The target is a band gap of 2.359 eV for SrTiO3 (cubic perovskite), with a tolerance of 0.008 eV. Runs with r2SCAN in VASP 6.6.1 are made at different values of the pressure until it is met. The accessible settings are limited to 0, 4, 8, 12 and 16 GPa.

The first setting tried is 8 GPa. It gives 2.316 eV. This value is too low. One run does not show which way to move, so a second run is made at 16 GPa. It gives 2.389 eV. A linear estimate based on the two most recent runs gives about 12.7 GPa. The nearest setting available is 12 GPa, and the result there is 2.354 eV. This lies within the tolerance of the target, and the search ends.